Which of 14 films that contain germanium has an ionisation energy of 8.148 eV, within 0.200 eV? We answer this by calculating candidates one by one with HSE06 in the unnamed code. Earlier calculations give the band gap for every candidate, as listed in the following table.

| candidate | crystal structure | film | band gap (eV) |
|---|---|---|---|
| Ag2GeTeS2(100) | Imm2 | 8.3 Å | 2.0 |
| GeSn4Te5(100) | I4 | 14.7 Å | 0.9 |
| ZrGe2O6(10-10) | P-31m | 12.7 Å | 4.6 |
| Cu2GeSe2S(100) | Cmc2_1 | 11.5 Å | 1.5 |
| GeN2(001) | Pa-3 | 11.7 Å | 2.4 |
| Ga2GeTe(110) | I-42d | 12.6 Å | 1.1 |
| K2Ge2Pb2O7(10-10) | P-3 | 15.0 Å | 3.8 |
| MgAg2GeTe4(100) | I-42m | 15.8 Å | 0.8 |
| SrGeF6(001) | Fm-3m | 12.6 Å | 8.2 |
| ZnGeO3(100) | Pnma | 7.6 Å | 3.2 |
| SrCoGe2O6(001) | C2/c | 7.9 Å | 4.0 |
| GeO2(101) | P4_12_12 | 12.3 Å | 5.1 |
| Zn2GeSnAs4(100) | I-4 | 14.4 Å | 0.9 |
| In2GeTe(110) | I-42d | 6.8 Å | 0.9 |

The choice is guided by a trend seen in earlier results for films that contain germanium: a larger band gap mostly comes with a higher ionisation energy.

1. Starting with SrCoGe2O6(001), we obtain 6.612 eV.
2. The value lies below the target, so the next candidate should have a larger band gap. We choose GeO2(101) (5.1 eV) and obtain 9.650 eV.
3. From a linear estimate based on the last two candidates, a band gap of about 4.6 eV should meet the target. The nearest remaining crystal is ZrGe2O6(10-10), with 4.6 eV, and its result is 8.239 eV.

That settles the search: this crystal is the one that was looked for.